At what strain along [111] under uniaxial stress does the band gap of Li2S (antifluorite) come to 3.808 eV, within 0.008 eV? Calculations with r2SCAN in Quantum ESPRESSO 7.5 answer this. Structures had previously been relaxed with PBEsol. Results are available solely for -3, -2, -1 and 0 %.

The first run, at 0 %, gives 3.872 eV. With the first run at the end of the range already too high, the remaining candidates lie on one side. Of these, −2 % comes next and gives 3.793 eV. Since the target falls between the runs at −2 % and 0 %, the next run, at −1 %, gives 3.834 eV. Between the neighbouring settings −2 % and −1 %, the result passes 3.808 eV, but neither setting comes within the tolerance. −2 % comes closest, with 3.793 eV. A linear estimate puts the target at about −1.6 %.

The table below gives every run in sequence.

| strain (%) | band gap (eV) |
|---|---|
| 0 | 3.872 |
| −2 | 3.793 |
| −1 | 3.834 |